The question was at which biaxial strain in the (001) plane ZrTiGe (Cmcm) would have an in-plane stress of 2.6 GPa, to within 0.5 GPa. Calculations with PET-MAD-S 1.6 in UPET 0.3.1 were used to answer it. For this question, the available settings were -2.4, -1.2, +1.2 and +2.4 %, and each run used one of these values.

The first run, at +2.4 %, gave 4.6 GPa.
At this point the value was too high. From physics, more stretching needs more tensile stress. Following this, +1.2 % was run next and gave 2.4 GPa.
The run at +1.2 % gave 2.4 GPa, which met the target of 2.6 GPa. In total, two runs were needed.
From an interpolation between the runs, exactly 2.6 GPa would be reached at about +1.31 %.